For 12 crystals of space group R3m, SCAN calculations in VASP 6.6.1 determine the effective electron mass one crystal at a time until one matches 0.15 mₑ within 0.01 mₑ. Before these calculations, we relax all crystal structures with PBE. The following table lists the band gap for each candidate, taken from earlier calculations.

\begin{tabular}{lr}
\hline
candidate & band gap (eV) \\
\hline
NaBS2 & 0.9 \\
Ge4Te3Se & 0.4 \\
Si4SnC5 & 0.7 \\
Ge4TeSe3 & 0.4 \\
Mg2PCl & 0.6 \\
CrAgSeS & 1.0 \\
Ge4SnTe4S & 0.6 \\
CdPbTeS & 0.5 \\
Ca2ZrHfO6 & 4.2 \\
Y3Sc3GaN7 & 0.7 \\
Pb5Te4S & 0.6 \\
Al5Sb4P & 0.5 \\
\hline
\end{tabular}

Earlier results for crystals of space group R3m show that those with a larger band gap mostly have a larger effective electron mass. This guides the choice among the candidates.

We start with Ca2ZrHfO6, whose effective electron mass comes out as 0.47 mₑ. Too high, so we choose CrAgSeS, whose band gap is smaller at 1.0 eV. Its result is 0.45 mₑ. To bring the value down, the next candidate is Ge4Te3Se, with a smaller band gap of 0.4 eV. It gives 0.15 mₑ. The result falls within the tolerance of the target, so this crystal is the one sought, found after three runs.